We now ask which of 10 crystals of space group Cmmm has a longitudinal speed of sound of 5.121 km/s, within 0.090 km/s. The longitudinal speed of sound is calculated with PET-OMat-S in UPET 0.3.1, one candidate at a time.

The following table gives the mean nearest-neighbour distance for each candidate, as obtained in earlier calculations.

| candidate | mean nearest-neighbour distance (Å) |
|---|---|
| Fe2Ni9Pt | 2.4761 |
| Fe7Co | 2.4526 |
| NiAg3 | 2.8172 |
| Ta3BeGa | 2.4606 |
| TaRuO4 | 2.0133 |
| CoCu3 | 2.4864 |
| TaMoO4 | 2.0200 |
| ScTaIn2 | 3.0417 |
| AlMo2B2 | 2.1328 |
| Al3FeNi4 | 2.4785 |

Earlier results for crystals of space group Cmmm show that those with a larger mean nearest-neighbour distance mostly have a lower longitudinal speed of sound. We use this to guide the choice of candidates.

Our starting candidate is ScTaIn2. Its longitudinal speed of sound turns out to be 4.160 km/s. Since the value is too low, the next candidate should have a smaller mean nearest-neighbour distance. We take CoCu3, with 2.4864 Å, which gives 5.097 km/s. With 5.097 km/s, CoCu3 meets the target of 5.121 km/s. In total, two runs were needed.